The search covers 11 films that contain gallium, with the goal of a band gap of 1.156 eV within 0.060 eV. One candidate at a time is calculated with LDA, run in GPAW.

The mean nearest-neighbour distance of each candidate is already known from earlier calculations and is listed in the table below.

| candidate | crystal structure | film | mean nearest-neighbour distance (Å) |
|---|---|---|---|
| Ga2AsP(11-20) | P3m1 | 7.8 Å | 2.35 |
| Ga3AlAs4(010) | Cm | 6.0 Å | 2.42 |
| GaBSbAs(11-20) | R3m | 7.6 Å | 2.17 |
| TiNbGa2(110) | Pmmm | 4.5 Å | 2.77 |
| Ga2CoRu(110) | P4/mmm | 6.2 Å | 2.45 |
| Ga2InAs3(010) | Imm2 | 6.1 Å | 2.46 |
| YMgGa(10-10) | P-62m | 6.2 Å | 2.77 |
| Al2GaP3(010) | Imm2 | 11.7 Å | 2.33 |
| Ga2O3(0001) | R-3c | 6.7 Å | 1.88 |
| AlGaSbAs(11-20) | P3m1 | 8.3 Å | 2.46 |
| Ga2Te3(010) | Cc | 14.2 Å | 2.56 |

Earlier results for films that contain gallium show that those with a larger mean nearest-neighbour distance mostly have a smaller band gap. This trend guides the choice of the next candidate.

The first calculation, for Ga2O3(0001), yields a band gap of 3.144 eV. The value is above the target. The next candidate therefore has a larger mean nearest-neighbour distance: Ga3AlAs4(010), at 2.42 Å, gives 0.800 eV. A straight line through the last two results puts the target at a mean nearest-neighbour distance of about 2.34 Å. Of the crystals left, Al2GaP3(010) comes nearest (2.33 Å), and it gives 1.162 eV. This is the crystal the search was looking for, so no further candidates need to be checked.